Which of 16 crystals that contain gold has a density of 12.4 g/cm³, within 0.3 g/cm³? Candidates are calculated one after another with AM05 in Quantum ESPRESSO. The candidates are listed with their known mean atomic mass.

| candidate | structure | mean atomic mass (u) |
|---|---|---|
| Ca2AuBrO2 | R-3m | 64.8 |
| CdAu | CsCl type | 154.7 |
| Cu3Au | Cu3Au type | 96.9 |
| AuSb2 | fluorite | 146.8 |
| Ta6AuSb | Pm-3 | 175.6 |
| AgAu2Sn | P-6m2 | 155.1 |
| MgAu | CsCl type | 110.6 |
| InAuO | P4/mmm | 109.3 |
| CaCdAu2 | Heusler | 136.6 |
| LiAu | CsCl type | 102.0 |
| Au3PS3 | R3c | 102.6 |
| In2Au | antifluorite | 142.2 |
| MnAu | CsCl type | 126.0 |
| ZnAuAs | half-Heusler | 112.4 |
| Au2Pb | cubic Laves | 200.4 |
| ZnAu | CsCl type | 131.2 |

In choosing among the candidates, use is made of the observation that, for crystals that contain gold, a higher mean atomic mass mostly goes with a higher density. A density of 9.4 g/cm³ is obtained for AuSb2, the first candidate. The result is too low. Ta6AuSb, whose mean atomic mass is higher at 175.6 u, follows and gives 16.5 g/cm³. A straight line through the last two results puts the target at a mean atomic mass of about 159.0 u. AgAu2Sn comes nearest among those left (155.1 u) and gives 12.2 g/cm³. The crystal sought is thus identified after three runs.